# Search among crystals of space group P-42m by Young's modulus

Among 14 crystals of space group P-42m, a crystal with a Young's modulus of 88.71 GPa within 5.00 GPa is sought. The Young's modulus is calculated for one candidate at a time, with PBEsol in VASP. For each candidate, the volume per atom has been obtained in earlier calculations. The values are as follows.

```
candidate	volume per atom (Å³)
Al2GaInSb4	30.37
Ga4AsPN2	15.88
ScGa2InN4	13.03
Si5GeSn2	23.61
Al4Sb2AsP	25.27
Al2HgTe4	31.70
Cd4Te2SeS	30.18
Ga4Sb2AsP	24.80
Al2GaInP4	21.50
In4AsPN2	20.58
Y2ScAlN4	14.87
AlGa2BP4	17.77
Ga4SbAs2P	23.40
B4AsPN2	9.02
```

Earlier results for crystals of space group P-42m show that those with a larger volume per atom mostly have a lower Young's modulus. For crystals of space group P-42m, this is used to guide the choice. The search starts with Al2GaInSb4, which gives 68.28 GPa. With the result too low, Cd4Te2SeS is calculated next, as its volume per atom of 30.18 Å³ is smaller. The value obtained is 40.03 GPa. For Cd4Te2SeS, the result departs from the target, against the expected tendency. This shows that more than the volume per atom is involved. The search proceeds. A smaller volume per atom is sought because the last value is too low. The candidate Al4Sb2AsP (25.27 Å³) is taken and gives 87.35 GPa. This crystal is therefore the one sought, and the search ends after three runs.